### Tuning the mean nearest-neighbour distance of Mg2Zn4Se5S (P3m1) by share of Zn replaced by Cd

Using r2SCAN+rVV10 in the unnamed plane-wave code, we search for the share of Zn replaced by Cd at which Mg2Zn4Se5S (P3m1) has a mean nearest-neighbour distance of 2.54 Å, to within 0.01 Å. Calculations are available only at 0, 25, 50, 75 and 100 %.

At 25 %, the first calculation yields 2.48 Å. A single run leaves the direction open, and the value is below the target. We therefore calculate at 0 % as well and obtain 2.44 Å. The last step moved in the wrong direction, so the next run is at 50 %, on the other side. It gives 2.51 Å. A straight line through the last two runs reaches the target at about 71 %. The nearest available setting, 75 %, gives 2.54 Å. This result lies within the tolerance, which ends the search after four runs.